### Finding the biaxial strain in the (001) plane that gives BaMnSb2 (I4/mmm) a chosen density

The task is to find the biaxial strain in the (001) plane that brings the density of BaMnSb2 (I4/mmm) to 5.876 g/cm³, within 0.006 g/cm³. Each run is a PET-OMat-S calculation in UPET. Only the settings -1, -0.5, 0, +0.5 and +1 % are open to us.

We begin at 0 %. The result is 5.924 g/cm³. At this point the value is too high. A known fact helps here: stretching a crystal usually lowers its density. It points the search toward +0.5 %. The value for +0.5 % is 5.894 g/cm³. Fitting a straight line to the last two runs gives about +0.80 %. So the next run is at +1 %. It gives 5.862 g/cm³. The target of 5.876 g/cm³ is bracketed by +0.5 % and +1 %. There is no setting between these two. Neither result is within the tolerance. We report +1 % as closest, with 5.862 g/cm³. A straight line between the two results hits the target at roughly +0.78 %.

Here is the full list of runs, in the order in which they were made.

\begin{tabular}{lr}
\hline
strain (\%) & density (g/cm³) \\
\hline
0 & 5.924 \\
0.5 & 5.894 \\
1 & 5.862 \\
\hline
\end{tabular}